Our task is to find, among 15 films that contain indium, a crystal whose surface energy equals 1.13 J/m² within 0.06 J/m². Calculations with PBEsol in VASP are carried out for one candidate at a time. Earlier calculations provide the mean nearest-neighbour distance for every candidate. These values are collected below.

| candidate | crystal structure | film | mean nearest-neighbour distance (Å) |
|---|---|---|---|
| Zr2InNi2(100) | P4/mbm | 3.6 Å | 2.52 |
| AlInP2(110) | I-42d | 4.0 Å | 2.35 |
| AlGa3InP5(11-20) | R3m | 5.9 Å | 2.36 |
| Sc5InN6(100) | C2/m | 9.6 Å | 2.11 |
| In4Au(110) | Ccce | 5.6 Å | 2.78 |
| Y2AlInN4(11-20) | P3m1 | 3.6 Å | 1.99 |
| In3As2N(11-20) | P3m1 | 6.0 Å | 2.37 |
| LiInF4(010) | Pbcn | 17.6 Å | 1.97 |
| GaIn4As5(11-20) | R3m | 4.2 Å | 2.53 |
| GaInBi2(001) | P-4m2 | 14.4 Å | 3.00 |
| Ga3In2As5(010) | Cm | 8.2 Å | 2.48 |
| Ga2In3P5(100) | C2 | 13.5 Å | 2.42 |
| GaInO3(10-10) | P6_3/mmc | 5.8 Å | 1.96 |
| Ga2InAs2P(11-20) | P3m1 | 6.1 Å | 2.43 |
| AlIn2Sb3(010) | Imm2 | 13.6 Å | 2.72 |

For films that contain indium, earlier results indicate that the surface energy is mostly lower where the mean nearest-neighbour distance is larger. The choice of candidate is guided accordingly.

1. The first calculation, for GaIn4As5(11-20), yields a surface energy of 0.45 J/m².
2. This is too low, so a crystal with a smaller mean nearest-neighbour distance is taken next: Sc5InN6(100), with a mean nearest-neighbour distance of 2.11 Å. It gives 2.78 J/m².
3. A straight line through the last two results puts the target at a mean nearest-neighbour distance of about 2.41 Å. Of the remaining candidates, Ga2In3P5(100) comes nearest (2.42 Å), and it gives 1.10 J/m².

This crystal is therefore the one sought, and the search ends here.